Target: a density of 7.8 g/cm³ ± 0.1 g/cm³, among 12 crystals that contain hafnium. Each density is calculated individually with PBE in CP2K.

The mean atomic mass of each candidate is already known:

```
candidate	structure	mean atomic mass (u)
HfWSi2Ge2	C2	94
Hf2TaNbSi4	Pmmm	93
ZrHf3N4	Pm-3m	85
HfO2	Pbca	70
HfNb3O8	I-42m	49
CeHf3O8	Pm-3m	67
CaHf2ZnO6	P4/mmm	56
ZrHfNb2O8	P422	49
HfTiGe2O8	Immm	42
Hf3TiO8	Pmm2	59
HfV5N6	P-6m2	43
HfNiSi2	Pmn2_1	73
```

Earlier results for crystals that contain hafnium show that those with a higher mean atomic mass mostly have a higher density. This guides the choice of the next candidate. We start with HfO2. Its density comes out as 10.2 g/cm³. Above the target, so the search turns to a lower mean atomic mass. HfV5N6, at 43 u, yields 7.8 g/cm³. With this result, the sought crystal is found and the search is complete.